**Finding a target density among crystals of space group P6_3/mmc that contain carbon**

Which of 14 crystals of space group P6_3/mmc that contain carbon has a density of 4.7 g/cm³, within 0.2 g/cm³? The density was calculated with LDA in CP2K, one candidate at a time. The mean atomic mass of every candidate is already known and is listed below.

```
candidate  mean atomic mass (u)
V2GaC                        46
MoC                          54
Ti2InC                       56
AlMo3C2                      56
Ti2SnC                       57
Zr2TlC                      100
Zr3C2                        60
Ti2Al3C4                     25
Ti3GeC2                      40
Ti2GeC                       45
Zr2AlC                       55
Ti2SiC                       34
V2GeC                        47
Ti2GaC                       44
```

The choice is guided by earlier results for crystals of space group P6_3/mmc that contain carbon. In these, crystals with a higher mean atomic mass mostly also have a higher density.

1. The first candidate is Zr2AlC, whose density comes out at 5.5 g/cm³.
2. Above the target, so the search turns to a lower mean atomic mass. For V2GaC, with a mean atomic mass of 46 u, the result is 6.7 g/cm³.
3. Contrary to the rule of thumb, V2GaC took the value further from the target. The mean atomic mass is evidently not the only factor, so the search carries on. Since the value is too high, the next candidate should have a lower mean atomic mass. That is Ti2Al3C4, at 25 u, and it yields 4.0 g/cm³.
4. The last two results, joined by a straight line, suggest a mean atomic mass of about 30 u. The nearest candidate still available is Ti2SiC at 34 u. It gives 4.6 g/cm³.

That matches the target of 4.7 g/cm³, and the search ends with this crystal.